The aim here is to find the pressure at which the volume per atom of LaYAl2O6 (I-42m) reaches 10.322 Å³, to within 0.040 Å³. This was done with calculations using SevenNet-0 in SevenNet. In practice, runs were possible at the following settings and no others: 0, 4, 8, 12 and 16 GPa.

The search began with a run at 16 GPa, giving 9.973 Å³. It is known that pressure lowers the volume per atom. As the result up to this point was too low, this pointed towards 12 GPa, which gave 10.141 Å³. The last two runs, joined by a straight line, point to about 7.7 GPa. At 8 GPa, the closest setting to that, the value is 10.325 Å³. This lies close enough to the target of 10.322 Å³, and the search was therefore stopped after three runs.